Finding the pressure that gives GeBr4 (P2_1/c) the wanted lattice parameter c

Our question is this: which pressure brings the lattice parameter c of GeBr4 (P2_1/c) to 9.89 Å, to within 0.04 Å? To find out, we run calculations with rev-vdW-DF2 in Quantum ESPRESSO 7.5. Only the settings 0, 1, 2 and 3 GPa can be used for the runs, so we have to pick from this list.

The calculation at 2 GPa comes first and gives 9.68 Å.
The current result is too low. We can use what we know, namely that pressure usually shortens the lattice parameters, to pick 1 GPa as the next setting. It gives 9.88 Å.
This result is within the tolerance, and we are done after two runs.